Which of 12 crystals that contain oxygen has a Debye temperature of 436.0 K, within 10.0 K? To find out, we calculate the Debye temperature of one candidate after another with SevenNet-0 in SevenNet. Previous calculations have established the volume per atom of each candidate. These values are collected here.

```
candidate   structure  volume per atom (Å³)
CsKGeH6O6          R3                11.474
Sr3PbO4         Pm-3m                17.845
ZrHfTiGeO8        I-4                10.793
LaScAl2O6       P-3m1                12.049
Zn3CdO4            Cm                13.480
Ca2YRuO6         C2/m                13.351
HfGeO4           Cmmm                11.201
BaLaAlO4         I4mm                13.932
LuAg2RuO4        C2/m                14.461
TaNbO4         P2_1/c                12.153
ScAlO3            R3c                10.060
SrAs2H4O8         P-1                12.371
```

In earlier results for crystals that contain oxygen, crystals with a larger volume per atom were mostly found to have a lower Debye temperature. This is taken into account when selecting the next candidate. The search begins with SrAs2H4O8. Its calculated Debye temperature is 342.1 K. Since the value is too low, the next candidate is HfGeO4, with a smaller volume per atom of 11.201 Å³. Its result is 547.5 K. From a linear estimate through the last two results, the target lies near a volume per atom of 11.836 Å³. The closest remaining candidate is LaScAl2O6, at 12.049 Å³, which gives 540.6 K. This is too high, so a crystal with a larger volume per atom is next: TaNbO4, whose volume per atom is 12.153 Å³. It gives 429.1 K. The search is complete after four runs, with this crystal as the result.